We want to find, among 10 crystals of space group P4/nmm, one with a density of 8.565 g/cm³ (within 0.200 g/cm³). Each candidate is calculated in turn using PBE in VASP.

Here is the mean atomic mass of every candidate, which is already available.

```json
[
  {"candidate": "TaAsO5", "mean atomic mass (u)": 47.98},
  {"candidate": "LaTaTe", "mean atomic mass (u)": 149.15},
  {"candidate": "TiS", "mean atomic mass (u)": 39.96},
  {"candidate": "LaRh2As2", "mean atomic mass (u)": 98.91},
  {"candidate": "CoIr", "mean atomic mass (u)": 125.58},
  {"candidate": "LaZn2AlAs", "mean atomic mass (u)": 74.31},
  {"candidate": "LiScC2", "mean atomic mass (u)": 18.98},
  {"candidate": "CaAgOF", "mean atomic mass (u)": 45.74},
  {"candidate": "PrClO", "mean atomic mass (u)": 64.12},
  {"candidate": "KMgBi", "mean atomic mass (u)": 90.79}
]
```

For crystals of space group P4/nmm, earlier results show that those with a higher mean atomic mass mostly have a higher density. That helps decide which candidate to try next.

I started with TaAsO5, whose density comes out as 6.015 g/cm³.

Too low, so the next choice is LaZn2AlAs, whose mean atomic mass is higher at 74.31 u. The result is 5.960 g/cm³.

LaZn2AlAs does not follow the rule of thumb: its result is further from the target. So other factors besides the mean atomic mass play a role. Since the result is too low, I moved to a crystal with a higher mean atomic mass, namely LaRh2As2 (98.91 u), which gives 8.703 g/cm³.

This crystal matches the target within tolerance, which ends the search.